Which pressure gives In4Se2SI (Cm) the wanted density

To find the pressure at which the density of In4Se2SI (Cm) is 6.306 g/cm³, within 0.040 g/cm³, I ran a series of calculations with rev-vdW-DF2 in VASP 6.6.1. The settings open to us are 0, 1, 2 and 4 GPa, and no other values can be run.

The first setting was 0 GPa, with a result of 5.451 g/cm³. Since the value was too low and pressure raises the density, the sensible next step was 2 GPa. It gave 5.941 g/cm³. Drawing a straight line through the last two results puts the target at roughly 3.5 GPa. The closest setting I could use was 4 GPa, and there the result was 6.284 g/cm³. Since this lies within the tolerance, the search was complete after three runs.